# On the biaxial strain in the (10-10) plane required for a given strain normal to the plane of AlBN2 (P3m1)

The aim was a strain normal to the plane of 0.771 % for AlBN2 (P3m1), to within 0.100 %, by adjusting the biaxial strain in the (10-10) plane. The calculations used AM05 in SIESTA 5.4.2. Calculations can only be run at the following settings: -2.4, -1.2, +1.2 and +2.4 %.

At +1.2 %, the calculation gives -0.662 %.

At this point the result is too low. It is known that a crystal that is stretched in a plane usually gets thinner across it, so the search moves to -2.4 %. This gives 1.688 %.

Linearly, the target would be reached at about -1.0 %. The nearest setting available is -1.2 %, and it yields 0.771 %.

The result is within the tolerance, which ends the search after three runs.